Searching films with (11-20) faces that contain arsenic for a target electron affinity

This search asks which of 10 films with (11-20) faces that contain arsenic has an electron affinity of 4.4 eV, within 0.1 eV. We calculate the electron affinity with HSE06@PBE in GPAW 26.7.0, one candidate at a time. We take the crystal structures from relaxations carried out with r2SCAN. Earlier calculations give the band gap of each candidate, listed below.

```
candidate         crystal structure    film  band gap (eV)
Ga2AsP(11-20)                   R3m  11.8 Å          1.643
AlGa2AsP2(11-20)               P3m1   7.9 Å          1.905
In2AsP(11-20)                   R3m   4.2 Å          2.307
AlGaSbAs(11-20)                P3m1   6.3 Å          1.018
AlAs(11-20)                wurtzite  14.0 Å          2.122
CaBe2As2(11-20)               P-3m1   7.7 Å          2.103
AlGa4As5(11-20)                 R3m   4.0 Å          2.324
MgBe2As2(11-20)               P-3m1  15.1 Å          1.248
AlInAs2(11-20)                  R3m   8.4 Å          1.860
AlInAsP(11-20)                 P3m1   8.2 Å          2.377
```

For films with (11-20) faces that contain arsenic, earlier results link a larger band gap to a smaller electron affinity in most cases, and the choice of the next candidate follows this trend.

1. AlAs(11-20) comes first and gives an electron affinity of 3.6 eV.
2. Too low, so we choose MgBe2As2(11-20), whose band gap is smaller at 1.248 eV. Its result is 3.5 eV.
3. Contrary to the rule of thumb, MgBe2As2(11-20) moves the result away from the target, so the band gap does not tell the whole story. To raise the value, the next candidate is AlGaSbAs(11-20), with a smaller band gap of 1.018 eV. It gives 4.4 eV.

This is the crystal the search looks for, so the search stops.